A value of the strain along [001] under uniaxial stress is looked for at which the mean nearest-neighbour distance of TiNbAl2Co4 (Pmm2) lies within 0.001 Å of 2.461 Å. The calculations are done in VASP 6.6.1 with PBEsol. For this question, the settings at which runs can be carried out are -2, -1, 0, +1 and +2 %, and no others.

At 0 %, the first run gives 2.471 Å. The result obtained so far is too high. This can be corrected by using the fact that stretching a crystal usually moves its atoms apart. On that basis -2 % is chosen, giving 2.459 Å.

At -2 % and 0 %, one result is above the target and the other below it. A run at -1 %, between the two, gives 2.465 Å. The target of 2.461 Å lies between the results for the neighbouring settings -2 % and -1 %, but neither result is within the tolerance. No setting meets the target. The closest is -2 %, with 2.459 Å. A straight line between the two results reaches the target at about -1.7 %.